The aim is to find, among 11 crystals of space group I-4m2 that contain nitrogen, a crystal with a density of 11.4 g/cm³, to within 0.3 g/cm³. Each candidate is calculated in turn with PBEsol in the unnamed plane-wave code.

Below, I list the known mean atomic mass of every candidate.

| candidate | mean atomic mass (u) |
|---|---|
| Ta2Bi3N3O4 | 91 |
| Hf4CN2 | 108 |
| La3Ta2N3O4 | 74 |
| Ga3Sb2N | 78 |
| TiTa2NbN4 | 70 |
| Zr2Mo2CN | 67 |
| Zr4CN2 | 58 |
| Sc3Ta2N3O4 | 50 |
| Y2AlGa2N5 | 41 |
| Sc2AlGa2N5 | 33 |
| Ti4CN2 | 33 |

Within crystals of space group I-4m2 that contain nitrogen, earlier results link a higher mean atomic mass to a higher density in most cases. I let this steer the search.

First, Sc2AlGa2N5: 4.4 g/cm³. Too low. I pick Ta2Bi3N3O4, with a higher mean atomic mass of 91 u, and get 11.2 g/cm³. This crystal meets the target, which ends the search after two runs.